Which of 10 films with (110) faces reaches an ionisation energy of 5.336 eV, within 0.090 eV, is settled by calculation. With LDA in SIESTA, the candidates are treated one at a time. The geometry of each crystal comes from an earlier relaxation with PBEsol, which is a different method from the one used here. Earlier calculations give the band gap of every candidate. These values are collected in the following table.

| candidate | crystal structure | film | band gap (eV) |
|---|---|---|---|
| Mg2BeSi3N6(110) | – | 10 Å, Be at the surface | 2.648 |
| In2AsP(110) | I-42d | 4.2 Å | 1.640 |
| Pb2SeS(110) | P4/mmm | 12.0 Å | 0.951 |
| Y2Si2O7(110) | C2/m | 10.7 Å | 4.289 |
| Cs2Ga2Br3Cl3(110) | Fmm2 | 15.0 Å | 0.941 |
| ZrHfO4(110) | I4_1/a | 3.6 Å | 3.590 |
| HfTiO4(110) | I4_1/amd | 4.8 Å | 3.119 |
| RbAuO(110) | I4/mmm | 14.0 Å | 1.543 |
| Si2N2O(110) | Cmc2_1 | 18.8 Å | 3.731 |
| HfTiSe4(110) | I4_1/amd | 6.2 Å | 0.830 |

For films with (110) faces, previous results indicate that the band gap and the ionisation energy tend to rise together, those with a larger band gap mostly having a higher ionisation energy. We use this to pick candidates.

For Pb2SeS(110), the first candidate, the calculation gives an ionisation energy of 4.659 eV.

The result lies below the target. We therefore turn to a crystal with a larger band gap, namely In2AsP(110) (1.640 eV), and obtain 5.321 eV.

The result meets the target of 5.336 eV within the tolerance, and this crystal is the one sought.